This search looked for the pressure that gave CoMo2 (fluorite) a mean nearest-neighbour distance of 2.4214 Å, within 0.0009 Å. The mean nearest-neighbour distance was calculated with LDA, using SIESTA. Because runs were possible at 0, 1.5, 3, 4.5 and 6 GPa only, the search was restricted to this set of settings.

The first run, at 0 GPa, gave 2.4397 Å. At this point the value was too high. From physics, pressure usually brings the atoms closer together. Following this, 1.5 GPa was run next and gave 2.4348 Å. A linear estimate from the last two runs put the target at about 5.6 GPa. The closest setting available was 6 GPa, and the run there gave 2.4213 Å. This met the target of 2.4214 Å within the tolerance, so the search was complete.